I want the pressure at which CdPbS2 (P3m1) has a mean nearest-neighbour distance of 2.600 Å, to within 0.003 Å. To find it, I run PBE calculations in CP2K. Only the following settings can be computed: 0, 1, 2, 3 and 4 GPa.

My first calculation is at 4 GPa, and the result is 2.585 Å. So far the value is too low. From physics, pressure usually brings the atoms closer together. I therefore continue with 3 GPa, and the result is 2.600 Å. I am now within the tolerance of the target and stop after two runs.